Adjusting pressure to reach a target lattice parameter b for Cr3MoO8 (Cmmm)

Goal: a lattice parameter b of 6.4699 Å for Cr3MoO8 (Cmmm), within 0.0100 Å, by adjusting the pressure. All runs use SevenNet-0 in SevenNet. The available settings are 0, 1.5, 3 and 6 GPa. I cannot run the calculation at any other value.

The first run, at 1.5 GPa, gives 6.5202 Å. The value so far is too high. Since pressure usually shortens the lattice parameters, I moved to 3 GPa, which gave 6.5002 Å.

A straight line through the last two runs reaches the target at about 5.3 GPa. The nearest available setting is 6 GPa, which gives 6.4506 Å. Between the neighbouring settings 3 GPa and 6 GPa the result passes 6.4699 Å, but it lands within the tolerance at neither. The nearest result is 6.4506 Å, at 6 GPa. A straight-line estimate places the target at about 4.8 GPa.